I want the biaxial strain in the (001) plane at which Al2Cu (antifluorite) has a density of 4.412 g/cm³, to within 0.010 g/cm³. The runs are EAM calculations in LAMMPS 22 Jul 2025. I can only run the calculations at -3, -2, -1 and 0 %.

The first setting I try is −3 %. Result: 4.433 g/cm³.

The last result is too high, and stretching a crystal usually lowers its density. I therefore chose −2 % as the next setting. Result: 4.383 g/cm³. Neither −3 % nor −2 % gets within the tolerance of the target, although 4.412 g/cm³ lies between their results and no setting lies between them. I record −3 % as closest, at 4.433 g/cm³. By linear interpolation, 4.412 g/cm³ would be reached at about −2.6 %.